## Searching crystals of space group P3m1 that contain carbon for a target Young's modulus

Using SevenNet-l3i5 in SevenNet 0.13.0, we calculate the Young's modulus of 14 crystals of space group P3m1 that contain carbon one after the other until one of them comes within 9.0 GPa of 204.7 GPa.

We start from results that are already available. Earlier calculations give the following values of formation energy for the candidates.

| candidate | formation energy (eV/atom) |
|---|---|
| HfWCN | -0.701 |
| Ga2CO | -0.489 |
| In2CO | -0.186 |
| Si2SnPbC2 | 0.443 |
| Hf3Nb3Al2C4 | -0.706 |
| Ti3Al2Mo3C4 | -0.513 |
| Tl2CO | 0.543 |
| NbVC | -0.410 |
| Si2SnC3 | 0.368 |
| Hf3Ti3Si2C4 | -0.868 |
| Si7GeC8 | -0.175 |
| NbCrC | -0.153 |
| Si7PbC8 | 0.048 |
| Ti3Nb3Si2C4 | -0.743 |

In crystals of space group P3m1 that contain carbon, as earlier results show, the Young's modulus mostly decreases as the formation energy becomes higher. This served as our guide in the search.

The first candidate is Tl2CO, and its Young's modulus comes out as 67.4 GPa.

The result is below the target. We therefore pick In2CO, whose formation energy is lower at -0.186 eV/atom, and obtain 98.4 GPa.

The last result falls short, so we go to Ti3Nb3Si2C4, where the formation energy is lower (-0.743 eV/atom). The calculation gives 251.0 GPa.

A linear estimate from the last two results gives a formation energy of about -0.574 eV/atom. The closest remaining candidate is Ti3Al2Mo3C4, at -0.513 eV/atom. It gives 209.0 GPa.

That is within tolerance: Ti3Al2Mo3C4 gives 209.0 GPa, against a target of 204.7 GPa.